Using the unnamed code with r2SCAN, I went through 9 crystals that contain calcium one at a time to find one with an elastic constant C11 of 310.21 GPa, within 10.00 GPa. The table lists the volume per atom of each candidate, known from previous calculations.

```
candidate         structure  volume per atom (Å³)
CaSn3Se4              Pm-3m                 27.06
CaMgHf2P4            P4/mmm                 19.32
CaCoNiGe2             I-4m2                 16.32
CaMnF6                Fm-3m                 16.56
CaInAsSe                R3m                 31.87
CaRuO3     cubic perovskite                 11.78
CaHf2PbO6            P4/mmm                 13.85
CaGeO3     cubic perovskite                 10.40
Ca3La3Pb2              R-3m                 32.56
```

For crystals that contain calcium, previous results show the elastic constant C11 is mostly lower where the volume per atom is larger. We use this to pick the next candidate.

I started with CaHf2PbO6, which gives an elastic constant C11 of 363.14 GPa. That's too high, so next is a crystal with a larger volume per atom: CaMnF6, at 16.56 Å³. It gives 167.27 GPa. The last two results, joined by a straight line, point to a volume per atom of about 14.58 Å³. Among the candidates left, CaCoNiGe2 is nearest, with 16.32 Å³, and gives 184.95 GPa. Nothing found after three runs. The goal was 310.21 GPa, and the results point to a volume per atom somewhere between 13.85 Å³ and 16.32 Å³. No candidate left to try sits in that range. The nearest value came from CaHf2PbO6, with 363.14 GPa.